To find the pressure that brings the volume per atom of ZnPt2Sn (F-43m) to 16.42 Å³ (within 0.08 Å³), I ran a series of rev-vdW-DF2 calculations with CP2K. The settings available are 0, 4, 8, 12 and 16 GPa. No other values can be run.

A first calculation at 0 GPa comes out at 17.25 Å³.

At this point the result is too high. The physics helps here: pressure lowers the volume per atom. So 4 GPa is the sensible next step, and it returns 16.79 Å³.

From the last two results, a straight line hits the target at roughly 7.2 GPa. The nearest setting, 8 GPa, gives 16.39 Å³.

The result is within the tolerance around the target, which ends the search after three runs.